The target was a substitution energy of 3.51 eV, with a tolerance of 0.20 eV, and the candidates were 12 point defects in crystals that contain gallium. Each run used r2SCAN in the unnamed code and covered a single candidate.

Earlier calculations had given the distance to the site's neighbours for every candidate. These values are collected in the following table.

| candidate | crystal structure | defect | mean distance to neighbours (Å) |
|---|---|---|---|
| SrGa2Au2 | Cmme | Al-doped, cell of 30 atoms | 2.5781 |
| Zn2GaNO2 | Cmc2_1 | Cd-doped, cell of 36 atoms | 2.1627 |
| InGaZnO4 | R3m | Na-doped, cell of 49 atoms | 2.3633 |
| GaBi | zinc blende | S-doped, cell of 32 atoms | 2.5398 |
| Al2GaCo3 | P4/mmm | Pb-doped, cell of 24 atoms | 2.5770 |
| Al3GaIn2N6 | P3m1 | Se-doped, cell of 36 atoms | 2.4769 |
| Sc2GaN3 | Cmc2_1 | Mg-doped, cell of 36 atoms | 2.2097 |
| GaN | zinc blende | Cu-doped, cell of 32 atoms | 1.9802 |
| Ga4Sb2AsP | Pm | S-doped, cell of 32 atoms | 2.4964 |
| Ba3Al3Ga2 | P6_3/mmc | Li-doped, cell of 32 atoms | 2.6889 |
| Ti10Ga6C | P-31m | Zn-doped, cell of 51 atoms | 2.8323 |
| AlGa5As3P3 | Pm | Si-doped, cell of 24 atoms | 2.3966 |

Among point defects in crystals that contain gallium, earlier results showed that the substitution energy was mostly lower where the distance to the site's neighbours was larger. The search followed this trend.

1. For the first candidate, Zn-doped Ti10Ga6C, the calculation gave 1.05 eV.
2. The last value fell short of the target, so S-doped Ga4Sb2AsP, with its smaller distance to the site's neighbours of 2.4964 Å, was calculated next, giving 0.38 eV.
3. For S-doped Ga4Sb2AsP, the result went the wrong way despite the rule of thumb. Clearly distance to the site's neighbours was not all that mattered, and the search continued. Since the value was below the target, the search moved to a smaller distance to the site's neighbours with Cu-doped GaN, at 1.9802 Å, which gave 4.29 eV.
4. Treating the last two results as lying on a straight line suggested a distance to the site's neighbours of about 2.0832 Å, so Cd-doped Zn2GaNO2, with 2.1627 Å, was calculated next, yielding 3.94 eV.
5. Drawing a straight line through the last two results, we estimated that the target lay at a distance to the site's neighbours of about 2.3869 Å. The closest remaining candidate was Si-doped AlGa5As3P3 (2.3966 Å), which gave 1.92 eV.
6. According to a straight line through the two latest points, the target corresponded to a distance to the site's neighbours near 2.2125 Å. We chose Mg-doped Sc2GaN3, whose distance to the site's neighbours of 2.2097 Å came closest, and obtained 3.43 eV.

This crystal met the target within the tolerance, and the search ended after six runs.